Which biaxial strain in the (001) plane brings the density of NbInO4 (Cmmm) to 5.79 g/cm³, within 0.01 g/cm³? Calculations with CHGNet 0.3.0, done in the chgnet package, settle this. Only the settings -1, 0, +1 and +2 % can be computed.

Run 1 is at 0 %. It gives 5.85 g/cm³. The value so far is too high. Since stretching a crystal usually lowers its density, the next setting is +1 %. It gives 5.78 g/cm³. At +1 %, the result is 5.78 g/cm³. The target is met after two runs. Interpolation between the runs puts exactly 5.79 g/cm³ at about +0.86 %.